# The biaxial strain in the (001) plane at which LuYTa2O8 (C2) attains a prescribed minimum direct gap

Calculations with HSE06@PBE, carried out in GPAW 26.7.0, are used to find the biaxial strain in the (001) plane at which LuYTa2O8 (C2) has a minimum direct gap of 6.086 eV, to within 0.010 eV. Before these calculations, the structures were relaxed with r2SCAN. At settings other than -2.4, -1.2, 0, +1.2 and +2.4 %, no runs could be done.

Starting at 0 %, one obtains 6.166 eV.

The result exceeds the target, and one run alone does not show which way the setting should change. A second run at −1.2 % gives 6.088 eV.

Since this value satisfies the tolerance, the search terminates after two runs.